A search through crystals that contain chlorine for a wanted value of Debye temperature

Among 11 crystals that contain chlorine, one with a Debye temperature of 164 K, within 6 K, is to be found. Candidates are calculated one by one with PBEsol in GPAW.

The following table gives the known mean atomic mass of each candidate.

```
candidate          structure  mean atomic mass (u)
PbClF                 P4/nmm                 87.22
Cs2PtCl6               Fm-3m                 74.84
Li8I7Cl                Fm-3m                 61.20
CsHgCl3     cubic perovskite                 87.97
CsAg3Cl4               Pm-3m                 74.79
CsTiTlCl6               P3m1                 66.43
K2Na2HCl3             I4/mmm                 28.94
KPbCl3      cubic perovskite                 70.53
NaCl               rock salt                 29.22
Tl2BrCl                 R-3m                131.03
Cs2NaSbCl6             Fm-3m                 62.33
```

For crystals that contain chlorine, earlier results suggest that the Debye temperature tends to be lower when the mean atomic mass is higher. We let this guide the search.

Starting with NaCl, we find a Debye temperature of 314 K.

We are above the target, so we move to PbClF, with a higher mean atomic mass of 87.22 u. Its result is 210 K.

Since the value is too high, we look for a higher mean atomic mass. CsHgCl3, at 87.97 u, gives 170 K.

Since this crystal meets the target, the search is finished after three runs.